The question here is which of 11 crystals of 5 elements has a Debye temperature of 279.4 K, within 20.0 K. The Debye temperature is calculated one candidate at a time with PET-OMat-S in UPET.

From previous calculations, the volume per atom is known for all of the candidates. These values are collected in the table.

```
candidate,volume per atom (Å³)
ZrHfNbNiSi4 (P1),15.743
BeCu2GeTe2Se2 (C2),23.434
SrCaTaAlO6 (F-43m),11.882
MnCdCu4Sn2S8 (Amm2),21.133
YSc3AlInN6 (Cm),11.936
MgCuAgSiSe4 (I-4),24.052
Mg4ZrSi2SnN8 (P1),12.560
Sc6Al3Ga2InN12 (P-1),10.622
ScZnAlSnN4 (Pm),13.206
Ti3AlCoNiRh2 (Amm2),13.980
CdCuAgSnSe4 (I-4),27.040
```

Among crystals of 5 elements, the Debye temperature has mostly been found to decrease as the volume per atom becomes larger in earlier results, so this helped decide which candidate to try next.

ScZnAlSnN4 is calculated first, with a result of 507.3 K. Since the result is above the target, a crystal with a larger volume per atom is chosen next. This is BeCu2GeTe2Se2, whose volume per atom is 23.434 Å³, and it gives 260.3 K. The result is within the tolerance, which means this crystal is the answer, found after two runs.